## Matching a target mean nearest-neighbour distance within a set of crystals of space group P4mm that contain oxygen

Which of 10 crystals of space group P4mm that contain oxygen has a mean nearest-neighbour distance of 2.513 Å (tolerance 0.020 Å)? Candidates are evaluated sequentially with r2SCAN+rVV10 in VASP. Known values of mean atomic mass for all candidates are as follows.

| candidate | mean atomic mass (u) |
|---|---|
| GeSnBr2O2 | 64 |
| CdSnO2 | 66 |
| LiNbO3 | 30 |
| MgGeO3 | 29 |
| ZnGeO2 | 43 |
| CuSn3O4 | 60 |
| SnPbO3 | 75 |
| V2TeI2O | 83 |
| ZnCdCuO3 | 48 |
| Ba2ZrTiO6 | 51 |

Previous results for crystals of space group P4mm that contain oxygen establish a tendency for the mean nearest-neighbour distance to be larger where the mean atomic mass is higher. The search makes use of this. The first calculation, for ZnCdCuO3, yields 2.027 Å. The last value lies below the target. Moving to a higher mean atomic mass, V2TeI2O (83 u) is calculated, and 2.527 Å is obtained. With this result, the crystal matching the target of 2.513 Å is found.